Using PET-OMat-S in UPET, we calculate the mean nearest-neighbour distance of 11 crystals of three elements one by one until one reaches 2.03 Å, within 0.04 Å.

Before the search begins, the mean atomic mass is already available for every candidate, as shown below.

| candidate | structure | mean atomic mass (u) |
|---|---|---|
| Sn4TeS3 | Pm-3m | 87.3 |
| WMoN | Imma | 97.9 |
| TaNbN2 | P-6 | 75.5 |
| ZrTa3C4 | C2/m | 85.3 |
| AgSnSb3 | Cm | 118.4 |
| Ti2NbGe6 | C222 | 69.4 |
| La3ScAg4 | Im-3m | 111.6 |
| NbGaBi | Cc | 123.9 |
| Cd8Te5S3 | P3m1 | 102.1 |
| NaFe4Sb12 | Im-3 | 100.4 |
| Cr3NiC4 | Pmmm | 32.8 |

For crystals of three elements, previous results suggest a simple guide: where the mean atomic mass is higher, the mean nearest-neighbour distance is mostly larger as well. The candidates are picked with this in mind. First calculated is Cd8Te5S3, and the result is 2.70 Å. Since the result lies above the target, we turn to a crystal with a lower mean atomic mass. This is Ti2NbGe6, at 69.4 u, and it gives 2.67 Å. The value is too high. A lower mean atomic mass should help, so Cr3NiC4 (32.8 u) is next. Its result is 2.03 Å. This crystal meets the target of 2.03 Å, and the search stops after three runs.